The share of In replaced by Al at which InN (zinc blende) attains a shear modulus of 60.2 GPa, within 3.0 GPa, is sought through calculations with SevenNet-l3i5 in SevenNet. The runs are restricted to 0, 25, 50, 75 and 100 %.

Initially, at 0 %, the value is 46.2 GPa. With the first run at the end of the range already too low, the remaining candidates lie on one side. Of these, 50 % comes next and gives 76.0 GPa. A straight line through the last two runs reaches the target at about 23 %, and the nearest available setting, 25 %, gives 59.7 GPa. This meets the target within the tolerance and concludes the search.